### Target mean nearest-neighbour distance for CdO (rock salt): a search over strain along [001] under uniaxial stress

The aim of this search is to find the strain along [001] under uniaxial stress at which the mean nearest-neighbour distance of CdO (rock salt) reaches 2.3245 Å, within 0.0007 Å. Each setting is checked by a calculation with LDA in SIESTA 5.4.2. The available settings are 0, +0.75, +1.5 and +2.25 %, and runs at any other setting are not possible.

A first calculation at +2.25 % yields 2.3100 Å. With the starting setting at the edge of what is available and its result below the target, the search can only proceed in one direction. It moves to +0.75 %, where the calculation returns 2.3197 Å.

Following a straight line through the previous two runs, the target should lie near +0.01 %. The nearest setting that can be used is 0 %, and it yields 2.3248 Å. Since the result falls inside the tolerance, the search is complete after three runs.